Picking from crystals of four elements a crystal with the right band gap

Among 13 crystals of four elements, the aim was to find one whose band gap is 5.06 eV, give or take 0.20 eV. Each candidate was calculated in turn with evGW0@r2SCAN, using VASP 6.6.1. I should mention that the crystal structures were relaxed beforehand with HSE06, not with the method used here. Here are the candidates with their mean atomic mass, which we already know:

```
candidate    structure  mean atomic mass (u)
Mg3ZnC4N8         R-3m                 18.65
Sr2TiPtO6         I4/m                 51.42
MgGa2SiAs4        Ama2                 61.44
Al2CuAsSe2       I-4m2                 58.40
BaSrTi2O6         Pmm2                 41.67
MgGa2SiAs4       I-42m                 61.44
MgGa2SiAs4         I-4                 61.44
YCuSO           P4/nmm                 50.13
In2CdSiAs4       I-42m                 83.73
Al3GaIn6P10         C2                 57.47
Ca2TiPtO6         I4/m                 41.91
YCuSeO          P4/nmm                 61.86
Zn2SiSnO6           R3                 37.35
```

Among crystals of four elements, a higher mean atomic mass usually goes with a smaller band gap, at least in earlier results. That steered which candidates I picked.

I started with MgGa2SiAs4 (Ama2), which came out at 0.98 eV. Being below the target, this pointed towards a lower mean atomic mass, so I took Mg3ZnC4N8 next, with a mean atomic mass of 18.65 u, and got 5.13 eV. So this is the crystal in question, and the search ended after two runs.